### Selecting a crystal by its effective hole mass from among crystals of space group P3m1

We search 12 crystals of space group P3m1 for one whose effective hole mass equals 0.09 mₑ within 0.02 mₑ. Each candidate requires a calculation with PBEsol, carried out in ABINIT.

Values of the band gap from earlier calculations are available for all candidates and are listed below.

```
candidate   band gap (eV)
MgBeSe2              2.55
Al2InAs3             0.78
Al6SbAs4P            0.51
MgZn2Te3             1.31
Al2InAs2P            0.86
ZnCd3SeS3            0.66
Cs3BiSbBr9           2.10
Al6As5P              1.28
GaBN2                3.32
MgCd2S3              1.48
AlGaBN3              2.71
Ga6As5P              0.57
```

Earlier results for crystals of space group P3m1 show that those with a larger band gap mostly have a larger effective hole mass. This guides the choice of the next candidate.

For Al2InAs3, taken first, the result is 0.15 mₑ. The result exceeds the target. The next candidate therefore has a smaller band gap: Ga6As5P (0.57 eV), which gives 0.09 mₑ. Since this is within the tolerance, this crystal is the one that was looked for.